Calculations with the unnamed plane-wave code at the PBEsol level were used to find the share of Cd replaced by Zn for which the lattice parameter c of MgCdTe2 (R3m) lies within 0.030 Å of 22.069 Å. Only a fixed set of settings could be run, namely 0, 25, 50, 75 and 100 %.

A first run at 25 % resulted in 22.191 Å. The value was too high. Since one run alone does not indicate the direction, a second run followed at 0 %, giving 22.343 Å.

A linear estimate from the last two results puts the target near 45 %. I used the closest available setting, 50 %, which gave 22.057 Å. The result meets the target of 22.069 Å within the tolerance, which ended the search after three runs.